Tuning the Young's modulus of LiBr (rock salt) by share of Br replaced by I

This section determines the share of Br replaced by I at which the Young's modulus of LiBr (rock salt) reaches 38.40 GPa, within 0.20 GPa, using r2SCAN calculations in GPAW. Runs can be carried out at 0, 25, 50, 75 and 100 %, and at no other setting.

The opening run is made at 75 % and gives 38.70 GPa. To learn which way to move from a value above the target, a second calculation is carried out at 25 %. It gives 44.88 GPa. Reversing the direction of the last step, the next run at 100 % gives 37.88 GPa. The search ends without a setting that satisfies the tolerance. The results for 75 % and 100 %, adjacent among the available settings, bracket the target of 38.40 GPa without falling within the tolerance of it. The closest result is 38.70 GPa, obtained with 75 %. A straight line between the two results meets the target near 84 %.